This search identifies, among 11 crystals that contain magnesium, a crystal whose band gap equals 0.94 eV within 0.10 eV, calculating one candidate at a time (PBEsol+D3(BJ), GPAW). The calculations use structures previously relaxed with PBE.

The table gives the known mean atomic mass of every candidate.

```
candidate,structure,mean atomic mass (u)
SrMg2Sb2,P-3m1,75.95
MgO,P4_2/mnm,20.15
Mg3Hg3As2P,P-6,95.06
MgCuPBr,P4/mmm,49.68
SrMg2P2,P-3m1,39.64
MgZnGeO4,Imma,32.33
MgZn2CdS4,P3m1,49.46
Mg3AsP,Cmme,35.76
Ba3CaMg2B3O9F3,R3,34.96
SrMg2Bi2,P-3m1,110.84
SrMg2As2,P-3m1,57.21
```

The choice is guided by earlier results for crystals that contain magnesium: those with a higher mean atomic mass mostly have a smaller band gap. We start with SrMg2Bi2, whose band gap comes out as 0.44 eV. The result falls short of the target. Next is Mg3Hg3As2P, with a lower mean atomic mass of 95.06 u, which yields 0.00 eV. The result of Mg3Hg3As2P moved away from the target, against the rule of thumb, so the mean atomic mass is not all that counts. The search continues. To raise the result, the next candidate has a lower mean atomic mass: SrMg2Sb2 at 75.95 u, yielding 0.97 eV. With this result, the crystal matching 0.94 eV is found.